## Search over biaxial strain in the (110) plane for a target phonon-limited hole mobility at 300 K in GaAlP2 (P-4m2)

Goal: find the biaxial strain in the (110) plane at which the phonon-limited hole mobility at 300 K of GaAlP2 (P-4m2) reaches 125.81 cm²/(V s), within 20.00 cm²/(V s). Calculations with PBEsol in Quantum ESPRESSO are used to answer this. The mobility also draws on other calculations: HSE06 bands from VASP, and GGA electron–phonon couplings from Quantum ESPRESSO. Only 0, +1.2, +2.4 and +3.6 % are available as settings for the runs.

Run 1, at +2.4 %, comes out at 371.19 cm²/(V s). That is too high, and one run does not show which way to move, so a second run goes at +1.2 %. It gives 250.59 cm²/(V s).

From the last two runs, a linear estimate gives roughly 0.0 %. The closest setting that can be run is 0 %, and it yields 133.21 cm²/(V s). Close enough to 125.81 cm²/(V s). Done after three runs.

Every run mentioned above appears in the table below, in run order.

```
strain (%)	hole mobility at 300 K (cm²/(V s))
2.4	371.19
1.2	250.59
0	133.21
```